Finding the strain along [110] under uniaxial stress that gives Ga4SbAs3 (P-43m) a chosen density

The question here is at which strain along [110] under uniaxial stress the density of Ga4SbAs3 (P-43m) reaches 5.43 g/cm³, to within 0.01 g/cm³. We answer it with PBEsol calculations in VASP. The calculations can only be run at the following settings: -3, -1.5, 0, +1.5 and +3 %.

A first run at +3 % returns 5.30 g/cm³.
The result so far is too low. Since stretching a crystal usually lowers its density, the next setting should lie on the side that corrects this, so we ran +1.5 %, which gave 5.34 g/cm³.
Assuming the result changes linearly through the last two runs, the target lies at about -1.9 %. Using the nearest possible setting, -1.5 %, we obtain 5.42 g/cm³.
The value is within the tolerance, which completes the search after three runs.